For 16 crystals of space group C2/m, the question is which one reaches a band gap of 0.99 eV within 0.20 eV. One candidate after another is calculated with HSE06@PBE, using GPAW 26.7.0. The geometries come from an earlier relaxation with PBE.

For all candidates, the mean atomic mass is known already, as listed here.

```
candidate,mean atomic mass (u)
Ga4GeO8,36.9
Li2TaNbO6,38.4
Mg2Al3GaO8,23.4
K2LaLuS4,65.0
Na2LaLuS4,61.0
YAl3N4,28.2
Cs2LaLuS4,88.5
NaLiCO3,15.0
Sb4Te3S3,96.6
LaMg2NbO6,37.6
Rb2LaLuS4,76.6
La2O3,65.2
Pb6Te5O,158.1
ZnPb5Se2S4,115.6
Bi4PClO4,96.6
Al4GeO8,23.7
```

Earlier results for crystals of space group C2/m show that those with a higher mean atomic mass mostly have a smaller band gap, and this guides the choice. The search starts with Mg2Al3GaO8, whose band gap is found to be 5.54 eV. Since the result exceeds the target, the next candidate is ZnPb5Se2S4, with a higher mean atomic mass of 115.6 u. Its result is 1.48 eV. Too high a result leads to Pb6Te5O, a candidate with a higher mean atomic mass (158.1 u). The calculation gives 0.96 eV. That crystal meets the target of 0.99 eV, and the search stops here.